Using rigid-ion Morse in LAMMPS 22 Jul 2025, we calculate the longitudinal speed of sound of candidates from a set of 9 crystals of space group Cm that contain oxygen, one at a time, until one lies within 0.08 km/s of 7.73 km/s. The following table gives the known mean atomic mass for each candidate.

| candidate | mean atomic mass (u) |
|---|---|
| ZrSi2SnO8 | 32.84 |
| Sc2SiGeO7 | 27.51 |
| Li4SiGeO6 | 18.71 |
| MnZn5O6 | 39.82 |
| MgGeO3 | 28.99 |
| Mg2SiGeO6 | 24.53 |
| CaZrO3 | 35.86 |
| MgZn6O7 | 37.76 |
| Zn5CoO6 | 40.15 |

Among crystals of space group Cm that contain oxygen, a higher mean atomic mass mostly goes with a lower longitudinal speed of sound, according to earlier results. That helps us decide which candidate to try.

We start with MgGeO3, which gives 6.99 km/s. Too low. We pick Mg2SiGeO6, whose mean atomic mass is lower at 24.53 u, and obtain 7.73 km/s. Its value is close enough to 7.73 km/s, which makes it the crystal we wanted. The search took two runs.